**Finding the strain along [001] under uniaxial stress that gives Mo (bcc) a chosen density**

Spline MEAM calculations in LAMMPS 22 Jul 2025 are used to find the strain along [001] under uniaxial stress at which the density of Mo (bcc) equals 9.97 g/cm³ to within 0.01 g/cm³. Runs are available at -2.4, -1.2, 0, +1.2 and +2.4 % and at no other settings.

The search opens with a run at 0 %, which gives 10.03 g/cm³. The value obtained so far is too high. Since stretching a crystal usually lowers its density, the next run uses +2.4 %, which gives 9.91 g/cm³. From the last two results, a linear estimate places the target at roughly +1.2 %. The run at +1.2 %, the nearest available setting, yields 9.97 g/cm³. That is within the tolerance, and the search stops here, after three runs in total.

All runs discussed so far are collected in the following table, in the order they were carried out.

| strain (%) | density (g/cm³) |
|---|---|
| 0 | 10.03 |
| 2.4 | 9.91 |
| 1.2 | 9.97 |